The question here is at which biaxial strain in the (10-10) plane the minimum direct gap of AlGaO3 (R32) reaches 3.96 eV, within 0.02 eV. It is answered with PBE+SOC calculations in the unnamed plane-wave code. For this question the available runs cover -3.6, -2.4, -1.2 and 0 % only.

Starting at -3.6 %, the calculation gives 4.12 eV. Too high at the extreme setting, so the next run moves inward. At -1.2 % the result is 4.01 eV. A straight line through the last two runs reaches the target at about -0.1 %. The nearest available setting is 0 %, which gives 3.90 eV. Although -1.2 % and 0 % are adjacent settings whose results enclose the target of 3.96 eV, neither falls within the tolerance, so the search finds no match. Of the two, -1.2 % comes closest at 4.01 eV. A linear interpolation between them suggests the target would be reached near -0.7 %.